### Setting the density of Si7Ge (R-3m) by varying the biaxial strain in the (0001) plane

Using GPAW with r2SCAN, runs at several settings were made to find the biaxial strain in the (0001) plane at which the density of Si7Ge (R-3m) is 2.479 g/cm³, within 0.005 g/cm³. Only the settings 0, +0.8, +1.6 and +2.4 % were available for the runs.

At 0 %, the first calculation gives 2.574 g/cm³.

It is known that stretching a crystal usually lowers its density. As the current value was too high, this pointed towards +0.8 %, and that run returned 2.542 g/cm³.

A linear estimate from the last two runs puts the target near +2.37 %, so I chose the nearest available setting, +2.4 %, where the result is 2.479 g/cm³.

Since this result lies within the tolerance, the search was complete after three runs.